Target: a formation energy of -2.371 eV/atom within 0.050 eV/atom, among 11 crystals that contain lead. Each candidate is calculated in turn with PBE in Quantum ESPRESSO.

Each candidate's mean atomic mass is known beforehand and listed below.

```
candidate            mean atomic mass (u)
SiGe2Pb (R3m)                        95.1
ZnPbS2 (P3m1)                        84.2
MgPbTeSe (R3m)                      109.5
BaCa2PbO (P4/mmm)                    88.1
Na2SnPbI6 (P4/m)                    113.3
Li4PbSe2I2 (P4/mmm)                  71.9
LaPbP (P-6m2)                       125.7
Pb4Sb2O (I4/mmm)                    155.5
LaPb3 (Cu3Au type)                  190.1
Ba3ZrSnPbO9 (Amm2)                   64.9
AlAu2PbO4 (P-3m1)                    86.5
```

Earlier results for crystals that contain lead show that a higher mean atomic mass mostly goes with a higher formation energy. This guides the choice among the candidates. Starting with LaPbP gives -0.515 eV/atom. Too high. Next is Ba3ZrSnPbO9, whose mean atomic mass is lower at 64.9 u, giving -2.352 eV/atom. With the result inside the tolerance of the target, this crystal is the one sought. The search took two runs.